Among 9 crystals of space group R-3m that contain molybdenum, we are looking for one whose transverse speed of sound is 3.429 km/s, to within 0.030 km/s. Each candidate is calculated in turn with EAM in LAMMPS.

For every candidate, the mean atomic mass is known in advance and listed below.

| candidate | mean atomic mass (u) |
|---|---|
| TaW6Mo | 172 |
| Ta3Mo2 | 147 |
| Ta2Mo3 | 130 |
| TiMo3 | 84 |
| AgMo | 102 |
| Ti3Mo2 | 67 |
| W2Mo5 | 121 |
| FeMo3 | 86 |
| Ta2W4Mo | 170 |

Earlier results show that, for crystals of space group R-3m that contain molybdenum, the transverse speed of sound is mostly lower where the mean atomic mass is higher. This is the rule we use to pick candidates.

1. The first candidate is AgMo, and its transverse speed of sound comes out at 1.994 km/s.
2. That is too low, so next we take a crystal with a lower mean atomic mass: TiMo3, whose mean atomic mass is 84 u. It gives 3.412 km/s.

So this crystal is the one we were searching for, and we can stop here.